For Zn3CdSe4 (P-43m), the biaxial strain in the (001) plane was sought at which the density equalled 5.104 g/cm³ to within 0.004 g/cm³. The density was calculated with MACE-MPA-0 using MACE 0.3.16. No settings other than -0.8, 0, +0.8 and +1.6 % could be used for the runs.

The first run, at 0 %, gave 5.131 g/cm³. The current value was too high, and because stretching a crystal usually lowers its density, the search turned to the side this implied. At +1.6 % the result was 5.075 g/cm³. A linear estimate from the last two runs placed the target near +0.77 %. The run was made at the closest available setting, +0.8 %, and gave 5.103 g/cm³. This value satisfied the tolerance set for the target, and the search finished after three runs in total.

Every run mentioned above appears in the following table, arranged in the order of execution.

```
strain (%)  density (g/cm³)
0                     5.131
1.6                   5.075
0.8                   5.103
```